**Matching a target Fermi velocity within crystals with the zinc-blende structure**

Among 8 crystals with the zinc-blende structure, we look for a Fermi velocity of 1.95 ×10⁵ m/s, within 0.20 ×10⁵ m/s, and run rSCAN in GPAW on one candidate at a time. The following table collects the mean nearest-neighbour distance of the candidates, taken from earlier calculations.

| candidate | mean nearest-neighbour distance (Å) |
|---|---|
| InGe | 2.657 |
| CuO | 1.938 |
| PtGe | 2.410 |
| WN | 2.006 |
| CoSi | 2.191 |
| GaGe | 2.480 |
| BiSb | 3.078 |
| NiO | 1.923 |

The choice follows a trend in earlier results for crystals with the zinc-blende structure: a larger mean nearest-neighbour distance usually comes with a higher Fermi velocity.

Our first calculation, on CoSi, returns 6.01 ×10⁵ m/s. The result exceeds the target. We therefore pick NiO, whose mean nearest-neighbour distance is smaller at 1.923 Å, and obtain 2.04 ×10⁵ m/s. This crystal meets 1.95 ×10⁵ m/s, and the search concludes.